# Finding the pressure at which Al2O3 (Amm2) reaches a target volume per atom

For Al2O3 (Amm2), the pressure is sought at which the volume per atom equals 12.43 Å³ to within 0.01 Å³. The runs use PBEsol in the unnamed code. Calculations can be done at -2, -1, 0, 0.3, 0.7, 1.5, 7.5 and 10 GPa and at no other setting.

A first calculation at 1.5 GPa yields 12.36 Å³. It is known that pressure lowers the volume per atom. With the current value too low, the search continues at 0 GPa, which yields 12.49 Å³. A linear estimate from the last two runs puts the target at about 0.69 GPa. The nearest available setting, 0.7 GPa, gives 12.43 Å³. The result lies close enough to 12.43 Å³, so the search stops after three runs.